Search over biaxial strain in the (0001) plane for the static permittivity of La2O3 (P-3m1)

Target for La2O3 (P-3m1): static permittivity of 28.03, tolerance 0.40. The setting varied is biaxial strain in the (0001) plane. Calculations use r2SCAN in the unnamed plane-wave code. We can compute at -3, -1.5, 0, +1.5 and +3 %, and at no setting in between.

First run at 0 % gives 26.05. The value is below target. To find the direction, a second run at +3 % gives 31.39. Drawing a line through the last two results gives about +1.1 %. At +1.5 % the result is 28.29. This is within tolerance of the target, so the search ends.